## Screening crystals that contain gallium for a chosen mean nearest-neighbour distance

Among 13 crystals that contain gallium, I looked for one with a mean nearest-neighbour distance of 1.96 Å (within 0.03 Å), calculating the candidates one after another with r2SCAN in VASP.

The mean atomic mass is already known for every candidate and is listed below.

| candidate | mean atomic mass (u) |
|---|---|
| LiGaO2 (I4_1/amd) | 27 |
| TiGa (P4/mmm) | 59 |
| GaCu2Ag (P4/mmm) | 76 |
| Ga6Sb5P (Cm) | 88 |
| ScGa3O6 (Cm) | 35 |
| GaIr (Pnma) | 131 |
| GaIn3P4 (P-43m) | 67 |
| Ga2CdGeAs4 (I-42m) | 78 |
| GaIr3 (Cu3Au type) | 162 |
| Ba2GaInO4F2 (I4/mmm) | 56 |
| GaCd (Pnma) | 91 |
| AlGa2BP4 (Cm) | 38 |
| Na2GaIn (F-43m) | 58 |

For crystals that contain gallium, earlier results show that the mean nearest-neighbour distance is mostly larger where the mean atomic mass is higher, so the search follows that trend.

For the first candidate, GaCd, the calculated mean nearest-neighbour distance is 2.75 Å. The result is too high, so a crystal whose mean atomic mass is lower comes next. That is LiGaO2 (27 u), which gives 1.97 Å. Since this meets the target value 1.96 Å, the search is finished.